We look for a crystal with an ionisation energy of 5.4 eV, give or take 0.1 eV, among 9 films with (001) faces. The calculations use PBEsol in GPAW and are done for one candidate at a time. Before the search, we gather the band gap of each candidate from earlier calculations into a table.

```
candidate        crystal structure                     film  band gap (eV)
ZnO(001)                 rock salt                   12.8 Å           0.79
PbGeO3(001)                   C2/m                   20.1 Å           1.17
Ge(001)                    diamond         18.7 Å, H-capped           0.59
Na4SnS4(001)               P-42_1c                   10.4 Å           2.11
SiSn(001)                     Pmma          6.0 Å, H-capped           1.03
Ba2Ca3Cl10(001)                  –  10 Å, Ba at the surface           4.19
NaCl(001)                rock salt                    5.6 Å           5.10
BaZrS3(001)                   Pnma                    3.5 Å           0.62
GeTe(001)                rock salt                    6.4 Å           0.40
```

Earlier calculations on films with (001) faces show that the ionisation energy mostly increases with the band gap. This rule, which we apply only to films with (001) faces, guides the choice. For the first candidate, Na4SnS4(001), we obtain an ionisation energy of 5.9 eV. Too high. We therefore choose SiSn(001), whose band gap is smaller (1.03 eV), and find 5.0 eV. Drawing a straight line through the last two points, we expect the target near a band gap of 1.51 eV. The closest remaining candidate is PbGeO3(001), at 1.17 eV, which yields 5.3 eV. This is the crystal we were looking for, so the search ends after three runs.